The task was to set the biaxial strain in the (001) plane so that SiC (zinc blende) had a mean nearest-neighbour distance of 1.9016 Å, within 0.0008 Å. Calculations with PW91 in GPAW 26.7.0 answered it. The answer had to come from runs at -1, -0.5, 0, +0.5 and +1 %. Those were the only settings allowed.

First we tried +1 %. That gave 1.9073 Å. We had a value that was too high. The physics was clear: stretching a crystal usually moves its atoms apart. So 0 % came next. Its result was 1.8989 Å. A straight line through the last two runs reached the target at about +0.32 %. The nearest available setting was +0.5 %. It gave 1.9031 Å. Results for the neighbouring settings 0 % and +0.5 % bracketed the target of 1.9016 Å. Neither was close enough. The best was +0.5 %, with 1.9031 Å. A straight line between the two results hit the target at about +0.32 %. No setting was found.